The goal is a minimum direct gap of 0.969 eV, within 0.020 eV. We test 9 crystals that contain nickel one by one, using rSCAN in GPAW.

Earlier calculations provide the following values of volume per atom.

| candidate | volume per atom (Å³) |
|---|---|
| HfNiGe | 16.37 |
| LuNiBi | 21.34 |
| ScNiBi | 19.93 |
| YNiSb | 21.05 |
| TiNiGe | 14.73 |
| TiNiSn | 17.09 |
| TiNiSi | 14.15 |
| YNiBi | 22.31 |
| ScNiSb | 18.65 |

In earlier results for crystals that contain nickel, a smaller minimum direct gap mostly comes with a larger volume per atom. Candidates are chosen with this in mind. The search begins with TiNiSn, which gives 1.369 eV. Since the value is too high, we try YNiSb. Its volume per atom of 21.05 Å³ is larger. The result is 1.344 eV. Too high, so a crystal with a larger volume per atom is tried: YNiBi, at 22.31 Å³, which gives 0.979 eV. This crystal is the one sought, and the search stops.